Calculations with PBE, run in VASP 6.6.1, can tell us at which biaxial strain in the (001) plane the mean nearest-neighbour distance of TiSiO4 (Pnc2) comes to 1.7617 Å, within a tolerance of 0.0020 Å. It helps to keep in mind that the calculations cover just -3, -2, -1 and 0 %, and nothing beyond these settings.

The search opens at 0 %, with a result of 1.7920 Å. It is known that stretching a crystal usually moves its atoms apart. Because the result obtained so far is too high, the next run uses −2 %, and it yields 1.7709 Å. If the result changed in a straight line, the target would lie at about −2.9 %. The run at −3 %, the nearest available setting, gives 1.7614 Å. This result is within the tolerance, which brings the search to an end.